The question considered here is which of 9 crystals that contain oxygen has a band gap of 7.78 eV, within 0.20 eV. The band gap is calculated for one candidate at a time with HSE06 in the unnamed code.

The following table gives the mean atomic mass of every candidate, which is available beforehand:

\begin{tabular}{lrr}
\hline
candidate & structure & mean atomic mass (u) \\
\hline
ZnAl2O4 & spinel & 26 \\
LaAlO3 & R-3c & 43 \\
SiO2 & P3\_221 & 20 \\
La2O3 & P-62m & 65 \\
Ga2O3 & P-3m1 & 37 \\
MgO & P6\_3/mmc & 20 \\
BeO & wurtzite & 13 \\
Sr2SeO & P4/mmm & 68 \\
BaO & CsCl type & 77 \\
\hline
\end{tabular}

Among crystals that contain oxygen, a higher mean atomic mass has generally gone together with a smaller band gap in earlier results, and the search makes use of this.

The first candidate is ZnAl2O4, for which the band gap comes out as 5.98 eV.

The value lies below the target. The search therefore turns to SiO2, whose mean atomic mass of 20 u is lower, and obtains 7.81 eV.

Its value lies within the tolerance, and this crystal is accordingly the one that was sought. The search required two runs.